Which of 9 films with (110) faces has a surface energy of 1.05 J/m², to within 0.05 J/m²? The surface energy is calculated for one candidate after another with PET-MAD-S 1.6+D3(BJ) in UPET 0.3.1. Earlier calculations already provide mean nearest-neighbour distance for all candidates, summarised in this table.

```
candidate	crystal structure	film	mean nearest-neighbour distance (Å)
AlAs(110)	zinc blende	8.1 Å	2.4241
LiI(110)	rock salt	4.2 Å	2.7045
Ba2CaMoO6(110)	Fm-3m	6.0 Å	2.0938
GaP(110)	zinc blende	9.6 Å	2.3287
LaSO(110)	Cmce	5.4 Å	2.1452
SrCaSbI(110)	P4/mmm	9.9 Å	3.1646
MgTa2O6(110)	Pmn2_1	8.9 Å	1.8663
InAlN2(110)	I-42d	5.0 Å	1.8788
ZnTe(110)	zinc blende	19.7 Å	2.6094
```

Guiding the choice is a rule from earlier results for films with (110) faces: as mean nearest-neighbour distance rises, surface energy mostly falls. The search begins with InAlN2(110), which gives 2.19 J/m². Since the result is too high, ZnTe(110) is chosen next for its larger mean nearest-neighbour distance of 2.6094 Å, and it gives 0.48 J/m². Joining the last two results by a straight line gives a mean nearest-neighbour distance of about 2.3659 Å. GaP(110), with 2.3287 Å, is nearest among those left and yields 1.05 J/m². Here the result is within the tolerance around the target 1.05 J/m², so this is the crystal sought.